## Matching a target transverse speed of sound within crystals of space group I-4m2 that contain selenium

Which of 10 crystals of space group I-4m2 that contain selenium reaches a transverse speed of sound of 1.852 km/s within 0.030 km/s? We answer this by calculating each candidate in turn with r2SCAN in GPAW. The table below lists the volume per atom of every candidate from earlier calculations.

```
candidate   volume per atom (Å³)
Hg3Se2S                   28.614
Al2AgAsSe2                24.160
Ga2AgAsSe2                24.313
Cd3Se2S                   27.547
In2AgAsSe2                28.187
Cd2HgTe2Se                33.020
Zn2HgTe2Se                28.534
ZnCd2Se3                  26.615
Zn3Te2Se                  26.352
Al2CuAsSe2                22.124
```

The choice follows a trend in earlier results for crystals of space group I-4m2 that contain selenium: a larger volume per atom usually comes with a lower transverse speed of sound.

The first candidate is In2AgAsSe2, and its transverse speed of sound comes out as 1.756 km/s. The value falls short, so we move to Cd3Se2S, with a smaller volume per atom of 27.547 Å³. It returns 1.734 km/s. Contrary to the rule of thumb, Cd3Se2S takes the value further from the target. The volume per atom alone does not decide the outcome, and we continue. Since the value lies below the target, we choose a smaller volume per atom and calculate Zn3Te2Se (26.352 Å³), which gives 2.208 km/s. From a linear estimate, the target lies at a volume per atom of about 27.250 Å³. Among the candidates left, ZnCd2Se3 is closest with 26.615 Å³, giving 1.864 km/s. This crystal meets 1.852 km/s, and the search concludes.